The task is to find a minimum direct gap of 4.94 eV, within 0.06 eV, among 13 crystals that contain phosphorus. Candidates are calculated one at a time using PBE in GPAW. The crystal structures had been relaxed with PBEsol before these calculations.

The known mean atomic mass of all candidates is listed in the following table.

```
candidate          mean atomic mass (u)
SrCd2P2 (P-3m1)                      75
ScPO4 (I4_1/amd)                     23
Ga3AsP2 (Cc)                         58
Ga2In2AsP3 (Pm)                      67
AlGa3P4 (I-42m)                      45
Al6SbAsP4 (Cm)                       40
Al4AsP3 (P-43m)                      34
AlIn2AsP2 (I-4m2)                    66
Ga4SbAs2P (Pmm2)                     73
Al2In3SbP4 (Cm)                      64
Ga2In2As3P (Fmm2)                    78
GaInBP3 (P3m1)                       48
AlInSbP (P-4m2)                      74
```

Among crystals that contain phosphorus, a higher mean atomic mass has mostly gone with a smaller minimum direct gap in earlier results, and the search uses this as a guide.

The first candidate is AlIn2AsP2, and its minimum direct gap comes out as 0.94 eV. The result falls short of the target. We move to a lower mean atomic mass and take ScPO4 (23 u), which yields 4.94 eV. That meets the target of 4.94 eV within the tolerance. The search ends here, after two runs.